### A target Debye temperature in crystals of three elements

Out of 10 crystals of three elements, we want the one with a Debye temperature of 371.11 K, give or take 10.00 K. Each candidate gets its own PET-OMAD-S run in UPET 0.3.1.

We already know the volume per atom of each candidate from earlier calculations. Here they are.

| candidate | structure | volume per atom (Å³) |
|---|---|---|
| TaCu3Te4 | P-43m | 25.244 |
| AlRu2Mo | Heusler | 13.867 |
| Sc2CuRu | P4/mmm | 16.130 |
| ZnCd3Se4 | Pm | 26.615 |
| V2SiGe | Pmmm | 13.282 |
| AgAuPt2 | C2/m | 15.773 |
| Al3InP4 | P-4m2 | 21.590 |
| Ta5WN6 | Pmm2 | 10.543 |
| Zn3CdO4 | Pm-3m | 10.692 |
| CdPb2Se3 | P-3m1 | 26.240 |

Here is a useful trend. Among crystals of three elements, when the volume per atom is larger, the Debye temperature is mostly lower. Earlier results show this. We follow it. First candidate: AlRu2Mo. Result: 419.00 K. Too high. So next we want a larger volume per atom. That's Sc2CuRu, at 16.130 Å³. It gives 368.24 K. Good. This is the crystal we wanted.